## Band gap of HfS2 (CdI2 type) as a function of strain along [1-100] under uniaxial stress

G0W0@LDA calculations in ABINIT 10.8.3 locate the strain along [1-100] under uniaxial stress that gives HfS2 (CdI2 type) a band gap of 1.861 eV, within 0.002 eV. A prior PBE+D3(BJ) relaxation fixes the structures used here. We can run calculations only at -2, -1, 0, +1 and +2 %.

We start at -1 % and obtain 1.807 eV. Too low. Since one point does not fix the direction, a second run at +1 % follows and yields 1.855 eV. We need to go further in the same direction and run +2 %, which returns 1.861 eV. This lies within the tolerance around the target of 1.861 eV, so the search stops after three runs.